# Searching among point defects in crystals that contain carbon for a given change in volume per atom

We are given 14 point defects in crystals that contain carbon and wish to find one whose change in volume per atom lies within 0.30 % of 1.68 %. The change in volume per atom is computed for a single candidate at a time, with MACE-MPA-0 in MACE.

We begin with the distance to the site's neighbours of each candidate, known from previous calculations and set out below.

| candidate | crystal structure | defect | mean distance to neighbours (Å) |
|---|---|---|---|
| W2MoC3 | P-6m2 | 8.33% P | 2.300 |
| Y2MgC2 | P-6m2 | Ag-doped, cell of 35 atoms | 2.352 |
| Nb4AlRuC2 | P-3m1 | 25% B | 2.242 |
| HfTaNbC3 | I4mm | W-doped, cell of 30 atoms | 2.238 |
| MoSiC2 | P3m1 | Cr-doped, cell of 32 atoms | 1.875 |
| Si4GeC3 | P-43m | P-doped, cell of 32 atoms | 2.193 |
| TiWCN | P3m1 | 25% Ta | 2.209 |
| Ge2Sn3C | P3m1 | Sb-doped, cell of 24 atoms | 2.624 |
| NbVC2 | P-6m2 | S-doped, cell of 36 atoms | 2.351 |
| HfTaC2 | R-3m | 12.5% Cl | 2.474 |
| TaSiC2 | P3m1 | As-doped, cell of 36 atoms | 2.407 |
| Si7C | P-43m | B-doped, cell of 32 atoms | 1.733 |
| Zr2AlC | P6_3/mmc | P-doped, cell of 32 atoms | 2.459 |
| Ca3VAs2C | P-6m2 | Sb-doped, cell of 28 atoms | 2.758 |

Among point defects in crystals that contain carbon, a larger distance to the site's neighbours has mostly gone with a larger change in volume per atom in earlier results, and this guides which candidate to try.

The search opens with P-doped Si4GeC3, which gives −1.81 %. Since the value is too low, we choose HfTaC2 with 12.5% Cl, with a larger distance to the site's neighbours of 2.474 Å, and obtain 4.91 %. The straight line through the last pair of results reaches the target at a distance to the site's neighbours of about 2.339 Å. We therefore take S-doped NbVC2, whose distance to the site's neighbours is 2.351 Å, and find 1.87 %. With this result we have found the crystal sought, and the search ends.